Search for a target volume per atom among crystals of three elements

Which of 11 crystals of three elements comes to a volume per atom of 12.927 Å³, within 0.800 Å³, was determined through successive r2SCAN calculations in GPAW 26.7.0, one candidate per run.

Each candidate's mean atomic mass, which is known in advance, appears in the following table.

| candidate | structure | mean atomic mass (u) |
|---|---|---|
| CsTaSe3 | P6_3mc | 110 |
| SiGe4Sn3 | R3 | 84 |
| AlCu2Ag | F-43m | 65 |
| Ge4SnPb | P3m1 | 103 |
| NbWO4 | I-4m2 | 57 |
| B3AsO6 | C2 | 20 |
| TaNbAs2 | Imm2 | 106 |
| Cs3ZnBr5 | I4/mcm | 96 |
| GaInAs2 | Aem2 | 84 |
| TiNbCo4 | R-3m | 63 |
| Na2PtH4 | I4/mmm | 35 |

Earlier results for crystals of three elements show that those with a higher mean atomic mass mostly have a larger volume per atom, and this trend guided the choice.

The first candidate is CsTaSe3, whose volume per atom comes out as 31.485 Å³. Since the value exceeds the target, the next candidate is NbWO4, whose mean atomic mass is lower at 57 u. Its result is 11.183 Å³. The straight line connecting the two most recent results reaches the target at a mean atomic mass of about 62 u, so TiNbCo4, with 63 u, is calculated next. It gives 12.199 Å³. This crystal is therefore the one that was sought, and the search ended there.